Using VASP with PBEsol, I searched for the strain along [100] under uniaxial stress at which the volume per atom of Cs2TaAgS4 (Fddd) comes to 31.775 Å³, within 0.030 Å³. For this check, the available settings are -1.5, 0, +1.5 and +3 %, so the answer has to come from one of those.

Run 1 at 0 % comes out at 31.544 Å³.

Stretching a crystal usually gives it more volume. Given that the value is too low, +1.5 % is the sensible next setting, and it gives 31.778 Å³.

Good enough. The search ends here, after two runs in total.

Interpolated, the setting for exactly 31.775 Å³ is about +1.48 %.